For CoPtSi2 (Pmc2_1), the share of Si replaced by In is sought at which the lattice parameter c equals 5.33 Å, with a tolerance of 0.01 Å. The values are obtained from calculations with r2SCAN in the unnamed code. Calculations can be performed only at the following settings: 0, 6.25, 12.5 and 25 %.

The search begins at 12.5 %, where the result is 5.38 Å. The result lies above the target. Since one run alone does not show which way to go, a further calculation follows at 25 %. It yields 5.49 Å. A straight line through the last two runs reaches the target at about 6.8 %. The nearest available setting is 6.25 %, which gives 5.34 Å. This agrees with the target within the tolerance, so no further calculation is required.